Strain along [0001] under uniaxial stress and the minimum direct gap of ScInN2 (P3m1)

In this example, runs with PBEsol in VASP are made at different settings of strain along [0001] under uniaxial stress until the minimum direct gap of ScInN2 (P3m1) lies within 0.01 eV of 0.73 eV. Only the settings -3.6, -2.4, -1.2 and 0 % can be computed.

A first calculation at 0 % gives 0.87 eV. An extreme setting was used first, and the value it produced is above the target. Because no setting lies further out, the search proceeds inward to -2.4 %, which gives 0.77 eV. A straight line through the last two points puts the target near -3.4 %. We run at -3.6 %, the nearest available setting, and obtain 0.73 eV. This meets the target of 0.73 eV within the tolerance. The search is complete.